## Finding the shear strain between [001] and [110] that gives InP (zinc blende) a chosen mean nearest-neighbour distance

We want the shear strain between [001] and [110] at which InP (zinc blende) has a mean nearest-neighbour distance of 2.528 Å, give or take 0.001 Å, and find it with HSE06 in VASP 6.6.1. Any answer must be taken from the settings that can actually be run, which are 0, +2.25, +4.5 and +6.75 %.

Starting at 0 %, the result is 2.555 Å. The first setting tried sits at the edge of the range, and the result was too high. Only settings on one side are left to try. +4.5 % comes next and yields 2.537 Å. A straight line through the last two runs reaches the target at about +6.7 %. The nearest available setting is +6.75 %, which gives 2.529 Å. This meets the target of 2.528 Å within the tolerance, so no further runs are needed.